**Ba2HfO4 (I4/mmm): pressure needed for a given volume per atom**

For Ba2HfO4 (I4/mmm), the question is which pressure gives a volume per atom of 16.6 Å³ within 0.1 Å³. Each run is a PBE calculation in VASP 6.6.1. The entries for this crystal cover 0, 4, 8 and 12 GPa and no other settings.

The search begins at 8 GPa with a result of 16.1 Å³. The current result is too low, and pressure lowers the volume per atom. The search therefore moves to 4 GPa. This gives 16.5 Å³. This value is close enough to 16.6 Å³, so no further runs are needed. Total: two runs.